This section shows how the biaxial strain in the (001) plane needed for an in-plane stress of 2.5 GPa in FeSbAs (Pmn2_1) can be found by calculation. We accept a deviation of 0.3 GPa and use PET-OMAD-S in UPET. The calculations can be carried out only at the following settings: -1, -0.5, +0.5 and +1 %.

Our starting point is +0.5 %, which gives 1.4 GPa.

The value so far is too low. We know that more stretching needs more tensile stress, so the next setting to try is +1 %. It gives 2.7 GPa. This is within the tolerance of the target, so the search ends here after two runs.